# BaCaTi2O6 (Fm-3m): search over biaxial strain in the (110) plane for a target volume per atom

Aim of this series: the biaxial strain in the (110) plane giving BaCaTi2O6 (Fm-3m) a volume per atom of 12.465 Å³ within 0.030 Å³, found from runs with PET-OMAD-S in UPET. We could run the calculations at 0, +1, +2 and +3 %, and at no other settings.

Started at 0 %. Result: 11.973 Å³. Since the value was too low and stretching a crystal usually gives it more volume, the setting was moved to +1 %. That run gave 12.139 Å³. From a straight line through the last two points, the target lay at about +3.0 %. At +3 %, the nearest available setting, the result was 12.477 Å³. Target reached at +3 % with 12.477 Å³, after three runs.